The task is to find, among 10 films with (001) faces, a crystal whose band gap is 3.03 eV within 0.10 eV. Each candidate is calculated in turn with r2SCAN, using the unnamed plane-wave code. The table below gives the mean nearest-neighbour distance of each candidate, taken from earlier calculations.

```
candidate      crystal structure    film  mean nearest-neighbour distance (Å)
W2MoSi6(001)                C2/m   8.9 Å                                2.512
Na2Be2O3(001)             P2_1/c   7.4 Å                                1.770
Ge2SnO6(001)                C2/c   5.3 Å                                1.780
CoNiSi2(001)                P2_1   4.5 Å                                2.264
TaInO4(001)                 P2/c   7.8 Å                                1.931
HfO2(001)                 rutile   4.9 Å                                1.992
GeN2(001)                   Pa-3   4.7 Å                                1.616
AuO(001)                    C2/c  10.2 Å                                1.984
NbPt8(001)                I4/mmm   3.9 Å                                2.632
YP(001)                rock salt  11.2 Å                                2.801
```

Among films with (001) faces, a larger mean nearest-neighbour distance has mostly gone with a smaller band gap in earlier results, and this guides which candidate to try.

1. The search opens with YP(001), which gives 0.00 eV.
2. The result is below the target. The next candidate should have a smaller mean nearest-neighbour distance, and HfO2(001), at 1.992 Å, gives 3.07 eV.

This is the crystal we were looking for, so the search ends here.